This section looks for one among 14 films with (010) faces with an electron affinity of 4.77 eV, within 0.09 eV. Candidates are calculated one at a time with LDA in CP2K. The geometry of each crystal was relaxed beforehand, using PBEsol. Earlier calculations give the band gap for every candidate. They are listed below.

```
candidate        crystal structure              film  band gap (eV)
GaAl3N4(010)                    Cm             6.3 Å          2.569
Si2Ge3Sn(010)                 Imm2  18.2 Å, H-capped          0.504
Si4GeSn(010)                  Imm2   4.0 Å, H-capped          1.577
Ge5Te4S(010)                    Cm             4.1 Å          0.581
Ga5InAs6(010)                   Cm             6.1 Å          0.195
CsHClF(010)                   Ima2             3.4 Å          4.806
Ga2In2BiP3(010)                 Cm             6.1 Å          0.182
CaAgSb(010)                   Pnma             4.6 Å          0.485
NaSc2AgO4(010)                C2/m             4.8 Å          1.501
AlBN2(010)                  Pmc2_1             5.0 Å          1.997
Mg4ZnO5(010)                  Immm             4.2 Å          2.563
NaBS2(010)                  P2_1/c             8.2 Å          2.038
MgZn3O4(010)                    Cm             4.9 Å          1.829
Ag2Te(010)                  P2_1/c             4.4 Å          0.249
```

For films with (010) faces, a larger band gap mostly goes with a smaller electron affinity. The search uses this as a guide.

The search begins with GaAl3N4(010), which gives 3.55 eV. The value is too low. So the search moves to a smaller band gap. The next candidate is Ge5Te4S(010) (0.581 eV), which gives 4.16 eV. This falls short of the target. The next crystal, Ga2In2BiP3(010), has a smaller band gap of 0.182 eV. Its result is 4.83 eV. This crystal is the one sought. The search took three runs.